Finding which of the 9 films with (110) faces has an ionisation energy of 4.05 eV, within 0.07 eV, meant calculating the candidates one after the other, which I did with HSE03 in VASP 6.6.1. For the structures, I took the ones previously relaxed with r2SCAN. From earlier calculations, the band gap of each candidate is already known, as the table below shows.

```
candidate      crystal structure    film  band gap (eV)
AlP(110)             zinc blende  13.5 Å            1.6
ZrCoBi(110)         half-Heusler   4.4 Å            0.6
TlPbI3(110)                 Cmcm  13.1 Å            2.9
Ga3AsN2(110)              Cmc2_1  10.3 Å            1.9
Si2GeC(110)                I-42d   3.5 Å            1.1
CuInS2(110)                I-42d   7.8 Å            1.6
ZnO(110)               rock salt   6.0 Å            1.3
Sn4PbSe5(110)             I4/mmm   9.0 Å            0.6
InSb(110)            zinc blende   4.6 Å            1.5
```

Among films with (110) faces, a larger band gap has mostly gone with a higher ionisation energy in earlier results, which helped decide which candidate to try.

I started with TlPbI3(110), whose ionisation energy came out at 6.38 eV. Being too high, the result pointed to a crystal with a smaller band gap. That was ZrCoBi(110), at 0.6 eV, with a result of 4.04 eV. This is therefore the crystal the search was meant to find, reached after two runs.